The aim is to find the shear strain between [1-100] and [11-20] at which Ni6Si2B (P-62m) has a mean nearest-neighbour distance of 2.2211 Å, to within 0.0005 Å. Each trial setting is calculated with SevenNet-l3i5 using SevenNet. Runs are available at 0, +0.75, +1.5 and +2.25 % and at no other settings.

Starting at 0 %, we get a result of 2.2314 Å. With the first run at a limit of the range and its value too high, the remaining choices all lie on one side. The run at +0.75 % yields 2.2286 Å. From the last two results, a linear estimate places the target at roughly +2.76 %. The run at +2.25 %, the nearest available setting, yields 2.2208 Å. With this result inside the tolerance, we stop after three runs.